Finding the biaxial strain in the (0001) plane that gives BaAlBO3F2 (P-62c) a chosen minimum direct gap

At what biaxial strain in the (0001) plane does the minimum direct gap of BaAlBO3F2 (P-62c) reach 6.52 eV, to within 0.01 eV? We answer this with calculations using PBEsol in Quantum ESPRESSO 7.5. The runs are restricted to -1.5, -1, -0.5 and 0 %, and no other settings can be used.

We start at 0 %, which gives 6.39 eV. At the extreme setting the value is too low. With no setting further out to try, the search has to continue on the opposite side, and -1 % is the next candidate. Its result is 6.48 eV. A straight line through the last two runs reaches the target at about -1.44 %. The nearest available setting is -1.5 %, which gives 6.52 eV. This is within the tolerance, so the search stops here.

For reference, all of the runs are collected in the following table in the order they were made.

| strain (%) | minimum direct gap (eV) |
|---|---|
| 0 | 6.39 |
| -1 | 6.48 |
| -1.5 | 6.52 |